**Matching a desired longitudinal speed of sound within a set of crystals of space group P-3m1 that contain silicon**

We want to find, among 8 crystals of space group P-3m1 that contain silicon, one whose longitudinal speed of sound is 4.94 km/s to within 0.10 km/s. Each candidate is calculated in turn with PET-OMAD-S in UPET 0.3.1.

For each candidate the mean nearest-neighbour distance is already known from earlier calculations. These values are collected below.

| candidate | mean nearest-neighbour distance (Å) |
|---|---|
| In2PdSi2 | 2.57 |
| AlRu3Si2 | 2.51 |
| Si3C | 2.02 |
| YAl2Si2 | 2.58 |
| SrMg2Si2 | 2.81 |
| Pd3Si2 | 2.48 |
| SrSi2Sn2 | 2.80 |
| SrAl2Si2 | 2.64 |

For crystals of space group P-3m1 that contain silicon, a larger mean nearest-neighbour distance mostly goes with a lower longitudinal speed of sound, as earlier results show. We use this to choose among the candidates. We begin with Si3C, which gives 8.15 km/s. Being above the target, this points to a larger mean nearest-neighbour distance, so we try In2PdSi2 at 2.57 Å. It yields 3.69 km/s. A straight line through the last two results puts the target at a mean nearest-neighbour distance of about 2.42 Å. Of the remaining candidates, Pd3Si2 comes nearest with 2.48 Å, and it gives 4.74 km/s. A search of this kind can end without a result, and this one did. The rule that steered the search, together with the values already obtained, places the wanted mean nearest-neighbour distance between 2.02 Å and 2.48 Å. None of the remaining candidates lies in that interval, and the closest result, 4.74 km/s, belonged to Pd3Si2.